This section traces a search for the biaxial strain in the (0001) plane at which the band gap of CdSnF6 (R-3) equals 3.887 eV, within 0.004 eV, based on PBE calculations performed in the unnamed plane-wave code. No settings other than 0, +1.5, +3 and +4.5 % were considered in the runs.

Starting at +3 %, the result is 3.859 eV.

As the result is too low and the direction of change is not yet known, a second calculation at +1.5 % follows, giving 3.889 eV.

This meets the target of 3.887 eV within the tolerance, which concludes the search after two runs.

To reach exactly 3.887 eV, an interpolation between the runs suggests a setting of about +1.60 %.